### Which biaxial strain in the (001) plane gives the wanted mean nearest-neighbour distance for Al2Ga2As3P (P-4m2)

I look for the biaxial strain in the (001) plane that gives Al2Ga2As3P (P-4m2) a mean nearest-neighbour distance of 2.432 Å, within 0.001 Å. Method: GFN1-xTB, run in tblite. Only -1, -0.5, 0, +0.5 and +1 % can be computed, so I stay with those.

First run, at 0 %: 2.435 Å. So far the result is too high. I know that stretching a crystal usually moves its atoms apart. That points to -1 %, and there I got 2.427 Å.

Drawing a straight line through the last two results, I expect the target at about -0.38 %. At -0.5 %, the nearest setting, the result is 2.431 Å. This is close enough to 2.432 Å. The search ends after three runs.